The question is at which share of N replaced by As the lattice parameter b of Ga3AlN4 (Pm) reaches 3.179 Å, within 0.040 Å. It is answered by PET-OMAD-S calculations in UPET. No settings other than 0, 25, 50, 75 and 100 % are accessible for the runs.

At 75 %, a value of 3.788 Å is found in the first run.

Too high a value is found, but one run does not show the direction. A second run at 25 % gives 3.264 Å.

The last step went the right way but not far enough, so 0 % is tried next. It gives 3.166 Å.

The target of 3.179 Å is reached within the tolerance. No further settings were tried.

An exact 3.179 Å would be expected at about 3.3 %, as interpolated between the runs.

The runs described in this section are listed below in chronological order.

```
share replaced (%),b (Å)
75,3.788
25,3.264
0,3.166
```